This section looks for a crystal among 11 point defects in crystals that contain tungsten whose substitution energy is 2.3 eV, within 0.1 eV. Candidates are calculated one after another with rVV10 in the unnamed code.

Each candidate's change in volume per atom comes from earlier calculations and is shown in the following table.

```
candidate   crystal structure                      defect  change in volume (%)
WMoS4                   P-6m2   I-doped, cell of 24 atoms                  3.41
WMoSe3S                Pmn2_1   V-doped, cell of 24 atoms                 −0.66
TaWMo2S8                 Pmm2  Cl-doped, cell of 24 atoms                 −0.96
W2N3                 P6_3/mmc   O-doped, cell of 40 atoms                  0.00
W3MoTeSe7                  Cm  Ta-doped, cell of 24 atoms                  0.67
TaWSe3S                  P3m1  Fe-doped, cell of 24 atoms                 −0.61
WMo3Te4Se4               P3m1   S-doped, cell of 36 atoms                 −1.19
NbWSe3S                  Pmm2   V-doped, cell of 24 atoms                 −1.21
W4Se7S                     Pm   I-doped, cell of 24 atoms                  1.44
WMoTe2S2                   Cm  Sb-doped, cell of 36 atoms                  2.64
W2SeS3                   P3m1   I-doped, cell of 24 atoms                  3.76
```

Earlier results for point defects in crystals that contain tungsten show that those with a larger change in volume per atom mostly have a higher substitution energy. This guides the choice of candidates.

For Fe-doped TaWSe3S, the first candidate, the result is 2.0 eV.

Since the value is below the target, a candidate with a larger change in volume per atom is chosen: O-doped W2N3, at 0.00 %. Its result is −3.1 eV.

The result for O-doped W2N3 moved away from the target, against the rule of thumb, so change in volume per atom is not all that counts. The search goes on. Since the value is below the target, a candidate with a larger change in volume per atom is chosen: I-doped W2SeS3, at 3.76 %. Its result is 2.3 eV.

The search ends here, since this crystal meets the target of 2.3 eV.